## Finding the right Debye temperature among crystals that contain manganese

Among 12 crystals that contain manganese, one was sought with a Debye temperature of 297.0 K, within 10.0 K. The SevenNet-0 calculations, run in SevenNet, took one candidate at a time. The mean nearest-neighbour distance of the candidates had been calculated before, and the values appear in the table below.

```
candidate   structure  mean nearest-neighbour distance (Å)
Sr2TiMnO6       Fm-3m                                2.096
MnNiPtRu         Pmmm                                2.585
MnZnNiRh         Pmmm                                2.570
MnSiO3            R-3                                1.851
Ca2TiMnO6       Fm-3m                                2.065
MnZnS2            R3m                                2.371
Li2V3MnO8         R3m                                1.977
HfVMnOs         F-43m                                2.687
ZrNb2Mn8Al       P3m1                                2.505
Mn2CuO3        I4/mmm                                2.167
Mn2CdO4        I4_1/a                                2.006
MnGaNiRh         Pmmm                                2.610
```

Among crystals that contain manganese, a larger mean nearest-neighbour distance had mostly gone together with a lower Debye temperature in earlier results. The search made use of this. First came Li2V3MnO8, and its Debye temperature turned out to be 386.3 K. Since the value was above the target, Mn2CuO3 was tried next, with a larger mean nearest-neighbour distance of 2.167 Å. The result was 367.3 K. That was too high, so the next candidate had a larger mean nearest-neighbour distance: ZrNb2Mn8Al, with 2.505 Å. It gave 275.8 K. According to a linear estimate, the target corresponded to a mean nearest-neighbour distance of about 2.427 Å. The best match left was MnZnS2, at 2.371 Å, giving 288.8 K. This crystal met the target, and the search ended there.